## The volume per atom of crystals of two elements and a search for a target value

Which of 11 crystals of two elements has a volume per atom of 16.4 Å³, within 0.8 Å³? We calculate the volume per atom with BLYP in VASP 6.6.1, one candidate at a time. The mean atomic mass is already known for every candidate. Here it is:

| candidate | structure | mean atomic mass (u) |
|---|---|---|
| BP | wurtzite | 20.9 |
| Al4Ni | R-3m | 33.3 |
| BAs | zinc blende | 42.9 |
| SiO2 | P3_221 | 20.0 |
| TaMo7 | P4/mmm | 106.6 |
| NbN | NiAs type | 53.5 |
| AlRu | CsCl type | 64.0 |
| Ti2O3 | R-3c | 28.7 |
| YSe | zinc blende | 83.9 |
| SiGe | P3m1 | 50.4 |
| Ca3Ga | Fm-3m | 47.5 |

Earlier results give us a rule of thumb for crystals of two elements. When the mean atomic mass is higher, the volume per atom is mostly larger too. This guides which candidate we try.

1. We start with SiO2. The result is 13.9 Å³.
2. We are below the target. So we look for a higher mean atomic mass. Ti2O3, at 28.7 u, gives 10.9 Å³.
3. For Ti2O3, the value went the wrong way. The rule of thumb did not hold here. The mean atomic mass is only part of the story, so we continue. We are below the target. So we look for a higher mean atomic mass. Ca3Ga, at 47.5 u, gives 31.4 Å³.
4. A linear estimate through the last two points gives a mean atomic mass of about 33.7 u. Among the remaining crystals, Al4Ni is nearest (33.3 u). We get 15.8 Å³.

That is close enough to 16.4 Å³. This crystal is the one we wanted.